## Finding the biaxial strain in the (11-20) plane that gives CsGeI3 (R3m) the wanted density

At which biaxial strain in the (11-20) plane does the density of CsGeI3 (R3m) reach 4.741 g/cm³, within 0.006 g/cm³? We answer this with PBEsol calculations in the unnamed code. Only -1, -0.5, 0, +0.5 and +1 % are available as settings for the runs.

Our first run uses 0 % and returns 4.697 g/cm³. The current value is too low. Physics tells us that stretching a crystal usually lowers its density. On that basis we pick -0.5 % next and get 4.728 g/cm³. The last step goes the right way but not far enough, so we continue to -1 %. It gives 4.758 g/cm³. Between -1 % and -0.5 % there is no further setting to try, and neither result falls within the tolerance of the target. The best we have is -0.5 %, which gives 4.728 g/cm³. Interpolating linearly, 4.741 g/cm³ would lie at about -0.72 %.